To find which of 11 crystals that contain calcium has a volume per atom of 28.29 Å³ within 0.60 Å³, candidates are calculated singly with PBEsol in the unnamed plane-wave code.

Known values of the mean atomic mass for all candidates are given below.

```
candidate,structure,mean atomic mass (u)
Ca2SiO4,P2_1/c,24.6
SrCaPt3O8,R3m,64.7
CaCuBi,P6_3/mmc,104.2
Ca2In2SbAs,Pm,84.4
Sr2Ca2Sb2O,Imm2,73.6
CaZr2PbO6,I-42m,52.6
Ca2Nb2O7,C2/m,34.4
CaCdF4,P4/mmm,38.1
CaMgSi2P4,I-4,30.6
CaMnBiBr,Pmm2,96.0
CaSi2,CdI2 type,32.1
```

Among crystals that contain calcium, a higher mean atomic mass has mostly gone with a larger volume per atom in earlier results. The search uses this to pick the next candidate. For Ca2Nb2O7, the first candidate, the volume per atom comes out as 15.81 Å³. Too low, so the search moves to a higher mean atomic mass. Ca2In2SbAs, with 84.4 u, gives 28.59 Å³. The search ends with Ca2In2SbAs: its value of 28.59 Å³ meets the target after two runs.